For Ta2O5 (Cmmm), I searched for the strain along [001] under uniaxial stress that gives a mean nearest-neighbour distance of 1.9302 Å, within 0.0010 Å. The runs used LDA in SIESTA 5.4.2. The settings available to me are 0, +1.5, +3 and +4.5 %, and nothing in between.

Starting at +4.5 %, I got 1.9376 Å.

The current value is too high. The relevant fact here is that stretching a crystal usually moves its atoms apart. Following it, the next setting is +1.5 %. That run gives 1.9239 Å.

A straight line through the last two runs reaches the target at about +2.9 %. The nearest available setting is +3 %, which gives 1.9307 Å.

That is within the tolerance, so the search stops here.